The runs below seek the strain along [100] under uniaxial stress at which ZrHfAs2P2 (Pm) has a volume per atom of 17.718 Å³, within 0.020 Å³. All of them were carried out with PBE in VASP. Because runs are possible only at -2.4, -1.2, 0, +1.2 and +2.4 %, any setting outside this list lies beyond what the data set can address.

The first run, at -1.2 %, gives 17.821 Å³.

The value so far was too high, and since stretching a crystal usually gives it more volume, the search moved to -2.4 %, which gave 17.721 Å³.

This is within the tolerance of the target, so the search ended here after two runs.